Share of Si replaced by Sn as a handle on the volume per atom of SiGe (zinc blende)

I looked for the share of Si replaced by Sn that brings the volume per atom of SiGe (zinc blende) to 21.75 Å³, within 0.40 Å³, using PBEsol in SIESTA 5.4.2. Runs are limited to 0, 25, 50, 75 and 100 %, and no other settings are available.

I started at 75 % and got 27.10 Å³. Too high. With only one point it isn't clear which way to move, so I tried 25 % next and got 23.39 Å³. The linear estimate from the last two runs is about 3 %. I used the nearest available setting, 0 %, and got 21.71 Å³. That sits within the tolerance of the target, so no further runs are needed. Total: three runs.